The aim is to identify, among 10 crystals of space group Cm, one with a maximum zone-centre phonon frequency without LO shift of 360.95 cm⁻¹ within 10.00 cm⁻¹. The candidates are calculated one after the other with PET-MAD-S 1.6+D3(BJ) in UPET. The bulk modulus of each candidate is known from earlier calculations and is listed in the table below.

\begin{tabular}{lr}
\hline
candidate & bulk modulus (GPa) \\
\hline
Ga3In3Te2Se4 & 28.0 \\
Ga3In3Sb2N4 & 90.0 \\
WMoO4 & 112.1 \\
Ga3In3Sb2As4 & 56.0 \\
Ga4SbAs2P & 64.6 \\
Ga3In3Sb2P4 & 63.4 \\
In4Se3S & 30.3 \\
AlGa2Tl3Se3S3 & 31.6 \\
Ga5InTe6 & 24.3 \\
SnPI & 25.9 \\
\hline
\end{tabular}

Among crystals of space group Cm, earlier results indicate that the maximum zone-centre phonon frequency without LO shift is mostly higher where the bulk modulus is higher. The candidates are selected with this in mind. The first candidate is SnPI, for which a maximum zone-centre phonon frequency without LO shift of 324.84 cm⁻¹ is obtained. Since the value falls short of the target, a candidate with a higher bulk modulus is chosen, namely AlGa2Tl3Se3S3 (31.6 GPa). The calculation yields 360.37 cm⁻¹. Since this value lies within the tolerance, the crystal is identified as the one that was sought, two runs having been made in all.